CsPbBr3 (cubic perovskite): setting the formation energy by varying the share of Br replaced by Cl

The question is at which share of Br replaced by Cl the formation energy of CsPbBr3 (cubic perovskite) reaches -1.5208 eV/atom, within 0.0100 eV/atom. This is answered by calculations with PET-OMAD-S in UPET 0.3.1. It should be kept in mind that calculations are possible at 0, 33.3, 66.7 and 100 % and at no other settings.

A first calculation was made at 100 %, giving -1.5399 eV/atom. A result that is too low at the edge of the range leaves only one direction open. Accordingly, 33.3 % was chosen next, giving -1.4392 eV/atom. The results at 33.3 % and 100 % bracket the target. A run at 66.7 %, between the two, yields -1.4884 eV/atom. The closest result is -1.5399 eV/atom, obtained with 100 %, and it is still outside the tolerance. The target of -1.5208 eV/atom lies between the results for 66.7 % and 100 %, which are neighbouring settings, so no further setting can be tried. Linear interpolation gives about 88 % as the point where the target would be reached.

The table below lists every run mentioned above, in the sequence in which the runs were made.

```
share replaced (%)	formation energy (eV/atom)
100	-1.5399
33.3	-1.4392
66.7	-1.4884
```